For CsAu (CsCl type) I looked for the pressure that gives a lattice parameter a of 4.2916 Å, accepting a deviation of up to 0.0200 Å. The calculations were done with r2SCAN in VASP. I can run the calculation at 0, 2, 4, 6 and 8 GPa and at no other setting.

The first run, at 8 GPa, gives 3.9015 Å. The value so far is too low. Since pressure usually shortens the lattice parameters, I moved to 6 GPa, which gave 3.9593 Å. The direction was right, but the step was too short. The next run is at 4 GPa, with 4.0317 Å. That step went the right way but not far enough, so I moved on to 2 GPa. It gives 4.1292 Å. A linear estimate from the last two points puts the target near -1.3 GPa. I ran the closest setting, 0 GPa, and got 4.2809 Å. That meets the target within tolerance. I ended the search after five runs.